Calculations with PBEsol in GPAW determine the pressure that brings the lattice parameter b of CoGe2 (Cmce) to 5.561 Å within 0.004 Å. Only the settings 0, 2, 4 and 8 GPa are available for runs.

First run at 0 GPa gives 5.596 Å. Current value: too high. Because pressure usually shortens the lattice parameters, the search moves to 4 GPa and obtains 5.551 Å. The target lies between the results at 0 GPa and 4 GPa, so next 2 GPa: 5.573 Å. No setting meets the target of 5.561 Å. The neighbouring settings 2 GPa and 4 GPa bracket it, but neither is within tolerance. Closest is 4 GPa with 5.551 Å. A linear interpolation reaches the target at about 3.1 GPa.